For ZnS (R3m), the strain along [11-20] under uniaxial stress giving a band gap of 1.90 eV within 0.01 eV is searched for, using vdW-DF3-opt1 as implemented in Quantum ESPRESSO 7.5. The calculations were carried out on structures that had already been relaxed with r2SCAN. The settings considered here are restricted to 0, +1.2, +2.4 and +3.6 %.

The first run, at 0 %, yields 1.99 eV. Since the result at the outermost setting already exceeded the target, only settings on one side were left. The calculation was then repeated with +1.2 %, which gave 1.95 eV.

A linear estimate from the last two runs places the target near +2.7 %. The closest setting available is +2.4 %, and it yields 1.90 eV. The result is therefore sufficiently close to the target of 1.90 eV, and no further runs were needed.

For reference, the runs discussed above are collected in the table below in the sequence in which they were carried out.

| strain (%) | band gap (eV) |
|---|---|
| 0 | 1.99 |
| 1.2 | 1.95 |
| 2.4 | 1.90 |